Screening point defects in crystals that contain nitrogen for a given value of defect formation energy

One candidate at a time, PBE calculations in Quantum ESPRESSO give the defect formation energy of 11 point defects in crystals that contain nitrogen, with the aim of reaching 2.322 eV within 0.300 eV. Earlier calculations provide the maximum shift of a host atom for every candidate, as listed in the table.

```
candidate,crystal structure,defect,max. shift of a host atom (Å)
AlN,P6_3/mmc,"N vacancy, cell of 31 atoms",0.107
TaNbN2,P31m,"Nb vacancy (6-fold site), cell of 35 atoms",0.109
YSc4N5,Immm,"Y-on-Sc antisite (site 1 of 2), cell of 30 atoms",0.073
VMoN2,P-3m1,"N vacancy, cell of 35 atoms",0.089
TiNb2Mo2N5,P3m1,"Nb vacancy (site 2 of 2), cell of 39 atoms",0.089
SiGe5N8,Pm,"H interstitial, cell of 29 atoms",0.309
Si5GeN8,Pm,"Si vacancy (site 4 of 5), cell of 27 atoms",0.170
Si3N4,P31c,"N vacancy (site 3 of 4), cell of 27 atoms",0.218
ScAl5N6,R3,"N vacancy (site 2 of 4), cell of 23 atoms",0.124
Sn3N4,Fd-3m,"Sn vacancy (6-fold site), cell of 27 atoms",0.165
GaAlN2,P3m1,"Al vacancy, cell of 35 atoms",0.258
```

Among point defects in crystals that contain nitrogen, a larger maximum shift of a host atom has mostly gone with a higher defect formation energy in earlier results, and the search uses this as a guide.

1. The first candidate is the Al vacancy in GaAlN2, and its defect formation energy comes out as 8.806 eV.
2. With the value too high, a candidate with a smaller maximum shift of a host atom follows. The Nb vacancy in TaNbN2, whose maximum shift of a host atom is 0.109 Å, gives 3.836 eV.
3. The result lies above the target. The next candidate therefore has a smaller maximum shift of a host atom: the Y-on-Sc antisite in YSc4N5, at 0.073 Å, which gives 0.643 eV.
4. This is below the target, and the N vacancy in AlN is chosen next for its larger maximum shift of a host atom of 0.107 Å. It yields 5.187 eV.
5. This is too high, so a crystal with a smaller maximum shift of a host atom is next: the N vacancy in VMoN2, whose maximum shift of a host atom is 0.089 Å. It gives 2.165 eV.

This is the crystal sought, since its result meets the target of 2.322 eV.